## Which pressure gives In2GeS4 (I-4m2) the wanted lattice parameter c

This entry tracks a search over pressure for In2GeS4 (I-4m2). The target is a lattice parameter c of 10.063 Å within 0.030 Å, and each run uses PBEsol in GPAW. Of all possible settings, only 0, 2, 4 and 8 GPa can be used in a run.

First run at 8 GPa: 9.987 Å. With the value too low and the fact that pressure usually shortens the lattice parameters, 2 GPa is the next setting to run. It yields 10.189 Å. The target should fall at about 5.7 GPa, going by a straight line through the last two runs. 4 GPa is the nearest available choice and gives 10.116 Å. No setting meets the tolerance. 4 GPa and 8 GPa are neighbours and bracket 10.063 Å, yet both miss. The nearer one is 4 GPa, with 10.116 Å. Linear interpolation puts the target at roughly 5.6 GPa.